Task: find which of 9 films that contain scandium has a band gap of 3.290 eV within 0.100 eV, calculating the band gap with PBEsol in VASP 6.6.1 for one candidate at a time. Each candidate's mean nearest-neighbour distance, taken from earlier calculations, is listed below.

| candidate | crystal structure | film | mean nearest-neighbour distance (Å) |
|---|---|---|---|
| ScBi(001) | rock salt | 18.0 Å | 2.940 |
| Sc3In2N5(100) | C2/m | 18.4 Å | 2.191 |
| YSc4N5(100) | C2/m | 18.6 Å | 2.161 |
| ScN(001) | rock salt | 13.4 Å | 2.195 |
| ScInN2(001) | I4_1/amd | 9.1 Å | 2.211 |
| Sc2BiSBrO3(101) | – | 7 Å, S at the surface | 2.120 |
| ScNbC2(11-20) | R-3m | 6.4 Å | 2.082 |
| Sc5InN6(100) | C2/m | 9.5 Å | 2.123 |
| ScTaO4(001) | P2/c | 10.2 Å | 1.929 |

Guide: for films that contain scandium, earlier results show a smaller band gap mostly where the mean nearest-neighbour distance is larger.

For Sc3In2N5(100), tried first, the band gap comes out at 0.000 eV. Too low, hence ScTaO4(001), with mean nearest-neighbour distance 1.929 Å, which is smaller. It gives 3.292 eV. This matches 3.290 eV within the tolerance, so this crystal is the one looked for.